### Which of the crystals that contain iron meets a target maximum zone-centre phonon frequency without LO shift?

Which of 15 crystals that contain iron has a maximum zone-centre phonon frequency without LO shift of 342.4 cm⁻¹, within 20.0 cm⁻¹? To answer this, the maximum zone-centre phonon frequency without LO shift is calculated candidate by candidate at the PET-OMat-S level using UPET.

The table below gives the mean nearest-neighbour distance of each candidate, taken from previous calculations.

| candidate | structure | mean nearest-neighbour distance (Å) |
|---|---|---|
| Fe3CoSe2S2 | Pm | 2.2167 |
| FeSe2 | Pnnm | 2.3630 |
| FeGe3Te2SeS | Pm | 2.6142 |
| La2Ga4FeNi | Amm2 | 2.6464 |
| FeNiPd2 | P2/m | 2.6125 |
| Fe2Co3Ni2Pt | Pmmm | 2.5009 |
| LaGa5Fe | P4/mmm | 2.6868 |
| Fe3TeO6 | R3 | 2.0312 |
| NbV2FeO8 | C2/m | 1.9684 |
| MnFeCoNi5 | Pmm2 | 2.4777 |
| Ga3Fe3Co4Ni2 | P-3m1 | 2.4614 |
| ScFeBi2O6 | R3 | 2.0901 |
| SrScMnFeO6 | R3 | 2.0245 |
| Fe2CoPd | I4/mmm | 2.5929 |
| Fe3Co5B4 | Amm2 | 2.1074 |

Previous results for crystals that contain iron reveal an inverse correlation: those with a larger mean nearest-neighbour distance mostly exhibit a lower maximum zone-centre phonon frequency without LO shift. This informs the order of evaluation.

The first candidate, SrScMnFeO6, gives a maximum zone-centre phonon frequency without LO shift of 612.2 cm⁻¹. With the value too high, a larger mean nearest-neighbour distance is sought, and FeSe2 (2.3630 Å) is selected. It returns 304.3 cm⁻¹. The result is below the target, so Fe3CoSe2S2, with a smaller mean nearest-neighbour distance of 2.2167 Å, is calculated next and gives 415.8 cm⁻¹. On the basis of the results obtained and the rule guiding the search, the sought crystal is expected to have a mean nearest-neighbour distance between 2.2167 Å and 2.3630 Å. None of the remaining untested candidates falls within this interval, and the search therefore ends without a match after three runs. The closest result was obtained for FeSe2, at 304.3 cm⁻¹.